Finding the biaxial strain in the (0001) plane that gives Ga3In3WO12 (R3) a chosen minimum direct gap

We want to find the biaxial strain in the (0001) plane at which Ga3In3WO12 (R3) has a minimum direct gap of 2.912 eV, give or take 0.020 eV. To get there we run r2SCAN+rVV10 calculations in VASP. The list of possible settings is short: -2, -1, 0, +1 and +2 %. Nothing outside that list can be run.

First we try +2 %. The result is 2.837 eV. Since the first run sat at one end of the range and its value was already too low, there is only one direction left to go. So we move to 0 %, which gives 3.022 eV.

A straight line through the last two runs reaches the target at about +1.2 %. The nearest setting we can use is +1 %, and it gives 2.919 eV. Close enough, so no further runs are needed.